Using VASP 6.6.1 with PBEsol, runs for SrZn13 (Fm-3c) at different values of biaxial strain in the (001) plane are made until the volume per atom comes within 0.040 Å³ of 15.346 Å³. Only -3, -2, -1 and 0 % are available as settings for the runs.

The search starts at 0 %, which gives 15.584 Å³. Because stretching a crystal usually gives it more volume, a value that is too high means stepping toward −2 %. Result: 15.103 Å³. Drawing a straight line through the two latest results puts the target at about −1.0 %, so −1 % is used as the nearest available setting. Result: 15.341 Å³. That is within tolerance, so the search stops here.